Here 16 crystals of space group Cm that contain selenium are searched for a formation energy of −0.280 eV/atom, within 0.020 eV/atom. PET-OMat-S+D3(BJ) runs in UPET take them one after another.

Candidates and their mean nearest-neighbour distance, from earlier calculations:

```
candidate     mean nearest-neighbour distance (Å)
Cd5PbTeSeS4                                  2.59
Cd4TeSeS2                                    2.60
Ga8Te2Se3S3                                  2.45
Cd4Te3Se                                     2.74
Mo3TeSe4S                                    2.50
ScZnCuSe3                                    2.43
BiSb3Te4Se2                                  2.98
K2Na2H4Se3S                                  1.92
MgMnSe2                                      2.52
ZrHfSn4Se4S8                                 2.60
CsRbK2Se6                                    2.81
Bi2Te2Se                                     3.02
Bi3Sb3Te5Se4                                 2.94
Bi3SbTe5Se                                   3.00
Ga3Te2Se                                     2.53
In2TeSe                                      2.73
```

Among crystals of space group Cm that contain selenium, those with a larger mean nearest-neighbour distance mostly have a higher formation energy, according to earlier results. The choice follows that.

First up: ZrHfSn4Se4S8. Result: −0.834 eV/atom. To bring the value up, the next candidate has a larger mean nearest-neighbour distance: Bi2Te2Se (3.02 Å). It returns −0.275 eV/atom. That matches −0.280 eV/atom within the tolerance, so this is the crystal.